## Matching a required substitution energy within point defects in crystals that contain carbon

The question is which of 12 point defects in crystals that contain carbon has a substitution energy of 3.15 eV, within 0.10 eV. I calculate the substitution energy with PBEsol in Quantum ESPRESSO, one candidate at a time.

The candidates and their changes in volume per atom, taken from earlier calculations, are listed below.

\begin{tabular}{lrrr}
\hline
candidate & crystal structure & defect & change in volume (\%) \\
\hline
Hf5C2N3 & R-3m & S-doped, cell of 30 atoms & 3.04 \\
TaW2Mo2C5 & P3m1 & V-doped, cell of 40 atoms & -0.57 \\
Nb3CN2 & P-6m2 & Mo-doped, cell of 24 atoms & -0.79 \\
Ti2CN & R-3m & P-doped, cell of 28 atoms & 3.74 \\
NbWSiC & Pmm2 & As-doped, cell of 32 atoms & 0.25 \\
Nb2InC & P6\_3/mmc & Sn-doped, cell of 32 atoms & -0.12 \\
TiTaC2 & R-3m & F-doped, cell of 28 atoms & 1.25 \\
TiMoC2 & R-3m & B-doped, cell of 28 atoms & 0.64 \\
Ti2C & I4\_1/amd & P-doped, cell of 24 atoms & 3.86 \\
Si5C & I-4m2 & N-doped, cell of 30 atoms & -0.14 \\
HfMoC & P31m & Si-doped, cell of 27 atoms & 3.55 \\
Hf2Mo2CN & Cmmm & P-doped, cell of 24 atoms & 4.36 \\
\hline
\end{tabular}

I picked the candidate using earlier results for point defects in crystals that contain carbon, where the substitution energy is mostly higher when the change in volume per atom is larger.

The first candidate is As-doped NbWSiC, with a substitution energy of 0.08 eV. Since the result is below the target, I picked a crystal with a larger change in volume per atom: P-doped Ti2C, at 3.86 %. It gives 0.70 eV. The value lies below the target, which points to a larger change in volume per atom. The next candidate is P-doped Hf2Mo2CN, with 4.36 %, and it yields 3.16 eV. This crystal meets the criterion, so I stopped after three runs.